# Setting the mean nearest-neighbour distance of LiFeP (P4/nmm) by adjusting the strain along [001] under uniaxial stress

At what strain along [001] under uniaxial stress does LiFeP (P4/nmm) get a mean nearest-neighbour distance of 2.3193 Å, within 0.0030 Å? Calculations with r2SCAN in the unnamed code answer that. As for the grid, it covers -3, -1.5, 0, +1.5 and +3 % and nothing in between, since no other settings could be run.

First try: 0 %, which gives 2.3348 Å.

The value so far is too high. Since stretching a crystal usually moves its atoms apart, the next setting to try is -1.5 %, which gave 2.3185 Å. That is within tolerance of the target, so the search stops here.